This study seeks the pressure that brings the lattice parameter c of InCuAg2Au (R3m) to 33.26 Å, within 0.01 Å, by means of PET-MAD-S 1.6 calculations with UPET 0.3.1. In the present work, only the settings 0, 2, 4 and 6 GPa were accessible to calculation.

The first run, at 4 GPa, gives 33.36 Å.

The value obtained so far is too high. Since pressure usually shortens the lattice parameters, the next run used 6 GPa, which gave 33.26 Å.

This falls within the tolerance, and the search is accordingly concluded.